Locating the biaxial strain in the (110) plane at which YTaCu2Si4 (P4mm) attains a given volume per atom

For YTaCu2Si4 (P4mm), the biaxial strain in the (110) plane is sought at which the volume per atom equals 16.37 Å³ to within 0.03 Å³. The calculations employ MACE-MPA-0 and were run in MACE. Runs are possible at 0, +0.8, +1.6 and +2.4 % and at no other settings.

The initial run was made at +1.6 % and produced 16.19 Å³. Because stretching a crystal usually gives it more volume, a value that is too low indicates which side of the range to pursue. The run at +2.4 % was chosen on that basis and yields 16.37 Å³. The search is therefore complete, having required two runs in total.